Determination of the thickness of a film with (11-20) faces at which HgCdTe2 (P3m1) attains a target minimum direct gap

For HgCdTe2 (P3m1), the thickness of a film with (11-20) faces giving a minimum direct gap of 1.555 eV, with a tolerance of 0.050 eV, was searched for. The calculations were carried out at the HSE06 level using VASP. Structural relaxation had been performed with r2SCAN before the calculations reported here. Only the settings 4.6, 6.9, 9.2 and 11.5 Å can be used for the runs.

At 9.2 Å, a value of 1.819 eV was obtained in the first run. With the value above the target and only one run available, a second point was required. At 11.5 Å, 1.579 eV was obtained. This lies within the tolerance, and the search is ended.